Candidates for a target electron affinity among films that contain lead

Candidates: 13 films that contain lead. The electron affinity of each is calculated in turn with r2SCAN in GPAW until one reaches 4.21 eV within 0.04 eV.

Band gap for each candidate, from earlier calculations:

| candidate | crystal structure | film | band gap (eV) |
|---|---|---|---|
| Pb4Te2SeS(010) | C2/m | 8.8 Å | 1.4 |
| Pb3TeSe2(001) | Immm | 13.2 Å | 1.2 |
| PbCl2(010) | Pnma | 4.5 Å | 3.7 |
| Pb4Te3S(100) | C2/m | 21.8 Å | 1.0 |
| Ca2PbO4(010) | Pbam | 14.6 Å | 2.0 |
| Cd2Pb3Se5(010) | C2/m | 12.0 Å | 1.2 |
| CdPbTeSe(11-20) | R3m | 6.4 Å | 2.0 |
| Pb2TeS(11-20) | R-3m | 8.7 Å | 1.4 |
| PbS(110) | rock salt | 10.4 Å | 0.2 |
| CdPbSe2(10-10) | P6_3mc | 11.0 Å | 1.7 |
| SnPb2Se3(100) | I4/mmm | 8.6 Å | 1.1 |
| Pb4TeSe2S(001) | C2/m | 14.2 Å | 1.4 |
| ZnPbS2(11-20) | R3m | 3.9 Å | 2.3 |

Among films that contain lead, band gap and electron affinity mostly move in opposite directions in earlier results: a larger band gap goes with a smaller electron affinity. The search uses this. Cd2Pb3Se5(010) is calculated first. Its electron affinity is 3.56 eV. The last value is too low. Moving to a smaller band gap, the next candidate is Pb4Te3S(100), with 1.0 eV. It gives 4.21 eV. This crystal satisfies the requirement, so no further candidates are checked. Total: two runs.